Among 13 crystals that contain tin, one with an elastic constant C12 of 86.06 GPa, within 3.00 GPa, is sought. The elastic constant C12 is calculated for one candidate after another with PET-OMat-S+D3(BJ) in UPET.

Values of the formation energy, obtained in earlier calculations, are given for each candidate in the following table.

<table>
<tr><th>candidate</th><th>structure</th><th>formation energy (eV/atom)</th></tr>
<tr><td>Sn3SeS5</td><td>P3m1</td><td>−0.512</td></tr>
<tr><td>Sn3N4</td><td>P6_3/m</td><td>0.156</td></tr>
<tr><td>MgCdSn2As4</td><td>I-4</td><td>−0.155</td></tr>
<tr><td>PtSn2SeS5</td><td>P3m1</td><td>−0.478</td></tr>
<tr><td>HfSnS4</td><td>P3m1</td><td>−1.124</td></tr>
<tr><td>ZrSnSe2S2</td><td>P-3m1</td><td>−0.943</td></tr>
<tr><td>MgSn2I6</td><td>P-31m</td><td>−0.939</td></tr>
<tr><td>Cu2SnPbSe4</td><td>I-4</td><td>−0.199</td></tr>
<tr><td>MgCdSn2P4</td><td>I-4</td><td>−0.190</td></tr>
<tr><td>ZnSnS3</td><td>P3m1</td><td>−0.548</td></tr>
<tr><td>HgSnS3</td><td>R-3</td><td>−0.389</td></tr>
<tr><td>GeSn3Se6S2</td><td>P-3m1</td><td>−0.351</td></tr>
<tr><td>Sn3Se5S</td><td>P31m</td><td>−0.406</td></tr>
</table>

Earlier results for crystals that contain tin show that a higher formation energy mostly goes with a higher elastic constant C12. This is used to guide the choice.

As the first candidate, GeSn3Se6S2 is calculated, and its elastic constant C12 comes out as 33.25 GPa. As the value is too low, Sn3N4 is calculated next, its formation energy being higher at 0.156 eV/atom. The result is 103.58 GPa. The result exceeds the target, and a candidate with a lower formation energy is therefore chosen, namely MgCdSn2As4 (−0.155 eV/atom). It yields 43.22 GPa. From the results so far and the rule that guided the search, the wanted crystal is expected to have a formation energy between −0.155 eV/atom and 0.156 eV/atom. No untried candidate falls in this range, so the search is ended here. The closest result was obtained for Sn3N4, with 103.58 GPa.